Search over share of Se replaced by Te for a specified lattice parameter c of SnPbSeS (R3m)

We require the share of Se replaced by Te that brings the lattice parameter c of SnPbSeS (R3m) to 7.3913 Å (tolerance 0.0090 Å). Runs were made with the unnamed code at the PBEsol level. For this study, calculations are possible at 0, 33.3, 66.7 and 100 % and at no other setting.

Starting at 0 %, the value obtained is 7.2521 Å.

The initial run was made at a limit of the range, and its value is below the target. With only one side left to explore, the next run is 66.7 %. The result is 7.3920 Å. This meets the target of 7.3913 Å within tolerance. The search is complete after two runs.